### Reaching a wanted band gap in GeO (P4/nmm) by adjusting the pressure

We now ask at which pressure the band gap of GeO (P4/nmm) reaches 0.614 eV, to within 0.006 eV, and we answer this with calculations using LDA in CP2K 2026.2. Here the choice is limited: a run can be performed at 0, 0.5, 1 and 1.5 GPa, and at no other setting.

We begin at 0 GPa, where the calculation yields 0.651 eV. A value that is too high at an end of the range tells us which way to go, since settings exist on one side only. The next step is 1 GPa, and this run gives 0.571 eV. A linear estimate from the last two runs places the target near 0.46 GPa. The nearest setting we can use is 0.5 GPa, and there the calculation gives 0.610 eV. This meets the target of 0.614 eV within the tolerance, which brings the search to an end.